Which of 14 crystals of space group P-3m1 reaches an elastic constant C12 of 32.31 GPa within 5.00 GPa? We answer this by calculating each candidate in turn with PBEsol in VASP 6.6.1.

Earlier calculations give the mean nearest-neighbour distance of each candidate, as the table lists.

```
candidate  mean nearest-neighbour distance (Å)
Pb3Se2S                                   3.00
Cu3Bi2                                    2.64
CsKBr2                                    3.39
SrCa2Se3                                  2.98
CsRbI2                                    3.71
Co2Cu                                     2.43
AlGaIn2O4                                 2.04
AlCo2Ge2                                  2.37
Ca2MgS3                                   2.72
HfMo2C3                                   2.19
Ba2MgS3                                   2.93
CaPb2Bi2                                  3.25
Sr2MgS3                                   2.82
Mg4ZnCdO6                                 2.13
```

The choice follows a trend in earlier results for crystals of space group P-3m1: a larger mean nearest-neighbour distance usually comes with a lower elastic constant C12.

1. The first candidate is AlGaIn2O4, and its elastic constant C12 comes out as 90.22 GPa.
2. Since the value lies above the target, we choose a larger mean nearest-neighbour distance and calculate Cu3Bi2 (2.64 Å), which gives 78.38 GPa.
3. The result exceeds the target. We therefore pick Pb3Se2S, whose mean nearest-neighbour distance is larger at 3.00 Å, and obtain 28.82 GPa.

It is the crystal the search is after, so no further candidate is checked.